We want to find the strain along [100] under uniaxial stress at which BaSrTi2O6 (P4mm) has a volume per atom of 12.318 Å³, give or take 0.010 Å³. To get there we run r2SCAN+D3(BJ) calculations in the unnamed plane-wave code. The settings we can run are -1.2, 0, +1.2 and +2.4 %, and those are the only ones available to us.

Starting at +1.2 %, we get 12.352 Å³. The result is too high. It helps to recall that stretching a crystal usually gives it more volume. Following that, we try −1.2 %, which gives 12.249 Å³. A straight line through the two most recent points crosses the target at about +0.4 %. Running at the nearest setting, 0 %, gives 12.296 Å³. We end up with 0 % and +1.2 %, two neighbouring settings whose results bracket 12.318 Å³ without either falling within the tolerance. The closer one is 0 %, at 12.296 Å³. A straight line between them crosses the target at about +0.5 %.

The table below lists every run from this section, in the order we ran them.

\begin{tabular}{lr}
\hline
strain (\%) & volume per atom (Å³) \\
\hline
1.2 & 12.352 \\
-1.2 & 12.249 \\
0 & 12.296 \\
\hline
\end{tabular}